**Lattice parameter b of VGaS4 (Cmmm) as a function of pressure**

This section determines the pressure at which the lattice parameter b of VGaS4 (Cmmm) reaches 8.0187 Å, within 0.0200 Å, using PBEsol calculations in VASP. Calculations are available only at the settings 0, 3, 6 and 12 GPa.

The first run, at 0 GPa, gives 8.2861 Å. The value obtained so far is too high. Since pressure usually shortens the lattice parameters, the next run uses 6 GPa, which gives 8.0283 Å. This value lies within the tolerance of the target, so the search stops here.